Aim: find which of 11 crystals that contain bismuth has a band gap of 2.55 eV, within 0.08 eV. The band gap is calculated with LDA in PySCF 2.15.1, one candidate at a time. The crystal structures were relaxed beforehand with r2SCAN+D3(BJ), a different method.

The table gives the known mean atomic mass of each candidate.

| candidate | mean atomic mass (u) |
|---|---|
| Bi5SbS9 (Cm) | 97 |
| Bi5SbTe2S7 (Cm) | 110 |
| BiSbTe3 (R3m) | 143 |
| BiI3 (R-3) | 147 |
| Bi2Te2Se (R3m) | 150 |
| Hg3BiSbS2Cl8 (Cm) | 85 |
| Bi5SbTe8S (Cm) | 148 |
| Bi2Te2Se (Cm) | 150 |
| Bi2Se (P-3m1) | 166 |
| BiSbS3 (Cm) | 85 |
| Bi3SbS6 (Cm) | 94 |

Earlier results for crystals that contain bismuth show a trend. Those with a higher mean atomic mass mostly have a smaller band gap. This guides the choice of candidates.

1. The search starts with Bi3SbS6. Result: 0.67 eV.
2. The last result is too low, so the search moves to a lower mean atomic mass. Hg3BiSbS2Cl8 (85 u) gives 2.60 eV.

This crystal meets the target. The search is complete.